We ask at which biaxial strain in the (0001) plane the phonon-limited electron mobility at 300 K normal to the strained plane of MgGeN2 (R-3m) reaches 212.65 cm²/(V s) within 8.00 cm²/(V s), and answer this with PBEsol calculations in Quantum ESPRESSO. For the mobility, the bands were fitted to HSE06 in VASP, and the electron–phonon couplings come from a GGA in Quantum ESPRESSO. We compute this quantity only at -1.5, 0, +1.5 and +3 %.

The first run, at 0 %, gives 299.82 cm²/(V s). The value exceeds the target. Since one run does not reveal the direction, we calculate a second point at +1.5 % and obtain 251.80 cm²/(V s).

A linear estimate from the last two runs puts the target near +2.7 %, so we run at +3 %, the closest available setting, and obtain 210.37 cm²/(V s). This result lies within the tolerance, and the search ends.